Here the search runs over crystals, not settings: 10 films that contain osmium, each calculated in turn with PBEsol in the unnamed code, until one has a density of states near the Fermi level of 0.728 states/eV per atom within 0.040 states/eV per atom.

The table below lists the mean nearest-neighbour distance of every candidate, taken from earlier calculations.

<table>
<tr><th>candidate</th><th>crystal structure</th><th>film</th><th>mean nearest-neighbour distance (Å)</th></tr>
<tr><td>Fe5Os2Si7(110)</td><td>–</td><td>14 Å, Os at the surface</td><td>2.3515</td></tr>
<tr><td>Rb2OsBr6(111)</td><td>Fm-3m</td><td>11.9 Å</td><td>2.7182</td></tr>
<tr><td>Mn5Fe3Os2B10(100)</td><td>–</td><td>7 Å, Os at the surface</td><td>1.9497</td></tr>
<tr><td>Al2RhOs(110)</td><td>Heusler</td><td>4.2 Å</td><td>2.5647</td></tr>
<tr><td>RuOsB4(110)</td><td>Pmm2</td><td>12.2 Å</td><td>1.9090</td></tr>
<tr><td>Pt4Os(10-11)</td><td>R-3m</td><td>9.5 Å</td><td>2.6304</td></tr>
<tr><td>ScOs2(10-10)</td><td>P6_3/mmc</td><td>4.5 Å</td><td>2.5926</td></tr>
<tr><td>FeOsMoB4(001)</td><td>–</td><td>12 Å, Os at the surface</td><td>1.9684</td></tr>
<tr><td>Ti2FeOs(110)</td><td>–</td><td>8 Å, Os at the surface</td><td>2.5275</td></tr>
<tr><td>LiOsO3(11-20)</td><td>R-3c</td><td>5.1 Å</td><td>1.8671</td></tr>
</table>

We can use a trend from earlier results: in films that contain osmium, a larger mean nearest-neighbour distance usually comes with a higher density of states near the Fermi level.

The first candidate is Al2RhOs(110), with a density of states near the Fermi level of 1.173 states/eV per atom.

Too high. We pick a crystal with a smaller mean nearest-neighbour distance, Fe5Os2Si7(110) (2.3515 Å), and get 0.389 states/eV per atom.

A straight line through the last two results puts the target at a mean nearest-neighbour distance of about 2.4437 Å. Of the crystals left, Ti2FeOs(110) (2.5275 Å) comes nearest, and it gives 0.848 states/eV per atom.

Here the search finds nothing. Going by the results and by the rule that guided the search, the mean nearest-neighbour distance of the wanted crystal should lie between 2.3515 Å and 2.5275 Å. No untried candidate has a mean nearest-neighbour distance in that range. Of all results, the one for Ti2FeOs(110) came closest, at 0.848 states/eV per atom.